Among 8 crystals that contain bismuth, one with a degree of spin polarisation near the Fermi level of 74.9 % within 3.0 % is sought. LDA calculations in VASP 6.6.1 treat one candidate at a time. All crystal structures are those relaxed with PBEsol before the present runs. For every candidate the mean atomic mass is available beforehand:

```
candidate   structure  mean atomic mass (u)
TiFe2BiO6          R3                    46
MnBi        NiAs type                   132
ScRuBi2O6          R3                    66
MnCrBi2          Pnnm                   131
LaRu2BiO6         R32                    65
FeRuBi2O6          R3                    67
LaFe2BiO6         R32                    56
CaMn2CdBi4       Pmm2                   137
```

Within crystals that contain bismuth, earlier data link a higher mean atomic mass with a lower degree of spin polarisation near the Fermi level in most cases. This guides the choice, and the rule is not applied beyond crystals that contain bismuth. First candidate: CaMn2CdBi4, giving 2.9 %. The result falls short of the target. Next is TiFe2BiO6, whose mean atomic mass is lower at 46 u, and it gives 75.3 %. The value lies within the tolerance, so this crystal is the answer to the search.